**Lattice parameter a of TaNbP2 (C2) as a function of share of P replaced by N**

This search looks for the share of P replaced by N that gives TaNbP2 (C2) a lattice parameter a of 4.247 Å, with a tolerance of 0.030 Å. All runs use PBE in VASP. Runs are available only at 0, 33.3, 66.7, 83.3 and 100 %.

Starting at 0 % gives a value of 4.726 Å. With the extreme setting, the first result was too high. The search therefore continued on the one remaining side with 66.7 %, which gave 4.324 Å. A linear estimate from the last two results puts the target near 79 %. The closest setting is 83.3 %, which gives 4.226 Å. This meets the target of 4.247 Å within the tolerance, and the search stops after three runs.

The table below lists all runs described above, in the order in which they were made.

| share replaced (%) | a (Å) |
|---|---|
| 0 | 4.726 |
| 66.7 | 4.324 |
| 83.3 | 4.226 |